Locating the biaxial strain in the (001) plane at which Ga3AlAs4 (Pm) reaches a target volume per atom

We want to find the biaxial strain in the (001) plane at which Ga3AlAs4 (Pm) has a volume per atom of 23.09 Å³, give or take 0.07 Å³. The runs use GFN1-xTB in tblite 0.8.0. Keep in mind that calculations can be run only at -2, -1, 0, +1 and +2 %, so the answer has to be one of these settings.

Our starting point is 0 %, which gives 23.41 Å³.

The result so far is too high, and stretching a crystal usually gives it more volume. On that basis the search continues with −1 %, which returns 23.05 Å³. The result lies within the tolerance, which completes the search after two runs.